Searching crystals that contain strontium for one with the wanted formation energy

Among 12 crystals that contain strontium, the aim was to find one whose formation energy is −0.406 eV/atom, give or take 0.050 eV/atom. Each candidate was calculated in turn with SevenNet-0, using SevenNet. Earlier calculations already give us the volume per atom for every candidate, listed here:

| candidate | structure | volume per atom (Å³) |
|---|---|---|
| Sr2TaBiO6 | Amm2 | 17.45 |
| SrRuO3 | Imma | 12.57 |
| SrCaTi2O6 | Fm-3m | 12.02 |
| K2Sr2Si2O7 | P-3 | 17.76 |
| SrCaHf2O6 | Amm2 | 13.24 |
| Sr2ZrPbO6 | P4/mmm | 15.22 |
| Sr2MgSn2O7 | P-42_1m | 17.24 |
| Sr2SnPbO6 | P4/mmm | 14.82 |
| SrZrAl2O6 | I-42m | 10.42 |
| SrSc2SnO6 | R32 | 13.42 |
| KSrCO3F | P-6m2 | 16.68 |
| Sr2Mn2ZnAs3 | I4mm | 21.63 |

For crystals that contain strontium, previous results suggest that where the volume per atom is larger, the formation energy is mostly higher too. I let that guide the search.

The first candidate was Sr2ZrPbO6, with a formation energy of −2.434 eV/atom. Since the result is below the target, I picked Sr2Mn2ZnAs3, whose volume per atom is larger, at 21.63 Å³. It came out at −0.408 eV/atom. This crystal fits the target, so no further candidates needed checking.